### Search over biaxial strain in the (0001) plane for a target mean nearest-neighbour distance of CaMg2Sb2 (P-3m1)

It is to be determined at which biaxial strain in the (0001) plane the mean nearest-neighbour distance of CaMg2Sb2 (P-3m1) is 2.8429 Å, with a tolerance of 0.0030 Å. PET-OMAD-S+D3(BJ) calculations in UPET 0.3.1 are used for this. The choice of setting is confined to -1.5, -0.75, 0, +0.75 and +1.5 %, as runs cannot be performed anywhere else.

A first run was made at 0 %, giving 2.8704 Å.

With the value so far being too high, the search is moved towards -1.5 %, because stretching a crystal usually moves its atoms apart. This run gives 2.8447 Å.

As the target is reached within the tolerance, the search is stopped. Two runs were made in all.